A crystal with a band gap of 1.07 eV, within a tolerance of 0.09 eV, is sought among 8 crystals that contain barium. Calculations are performed one crystal at a time, with vdW-DF-cx in VASP. The crystal structures used here had previously been relaxed with r2SCAN.

Known values of the mean atomic mass for all candidates are given in the following table.

| candidate | structure | mean atomic mass (u) |
|---|---|---|
| BaSr2Ti3O9 | P4/mmm | 40.0 |
| BaSn2PbO6 | P4/mmm | 67.8 |
| Ba2PdO3 | Immm | 71.5 |
| Ba3HfGeO7 | I4mm | 64.6 |
| BaCaTi2O6 | Fm-3m | 36.9 |
| Ba2H3Se6N | P-62m | 63.8 |
| BaZrS3 | Pnma | 64.9 |
| BaSrHfSnO6 | Pmmm | 61.8 |

For crystals that contain barium, earlier results indicate that the band gap is mostly smaller where the mean atomic mass is higher. The candidates are chosen on this basis. The search begins with BaSrHfSnO6, giving 3.51 eV. Since the value was above the target, Ba2PdO3 was tried next, with a higher mean atomic mass of 71.5 u. The result was 0.00 eV. Joining the last two results by a straight line, the target corresponds to a mean atomic mass of approximately 68.5 u. The calculation for BaSn2PbO6, the nearest remaining candidate at 67.8 u, gave 1.11 eV. This is within the tolerance of the target, so this crystal is the one sought, and the search was ended after three runs.